This problem asks for the biaxial strain in the (001) plane that brings the density of CuBr2 (C2/m) to 5.031 g/cm³, within 0.010 g/cm³. Each run is an r2SCAN+D3(BJ) calculation in VASP 6.6.1. The settings for which runs can be made are limited to -1.6, -0.8, 0, +0.8 and +1.6 %. Values between or beyond these cannot be calculated.

The initial calculation at -0.8 % yields 5.077 g/cm³. It is known that stretching a crystal usually lowers its density. As the value so far is too high, the next setting lies on the side this indicates, and the run at +0.8 % gives 4.976 g/cm³.

A linear estimate from the last two results places the target at about -0.07 %. The closest setting available, 0 %, gives 5.027 g/cm³. This is within the tolerance, and the search ends here.